This search aims to find the share of P replaced by N at which Al3Ga2InP6 (Cm) attains a volume per atom of 12.736 Å³, to within 0.500 Å³, using PBEsol calculations in VASP 6.6.1. Runs were possible at 0, 16.7, 66.7, 83.3 and 100 % and at no other settings, which limits the question to these points.

A first calculation at 0 % gives 21.110 Å³.

With the first run at a limit of the range and its value too high, the search could move in one direction only. It turned next to 66.7 %, and the result was 14.354 Å³.

Following a linear estimate of about 83 % from the last two runs, we take the closest available setting, 83.3 %, which gives 12.989 Å³.

That is close enough to the target of 12.736 Å³, and the search is complete after three runs.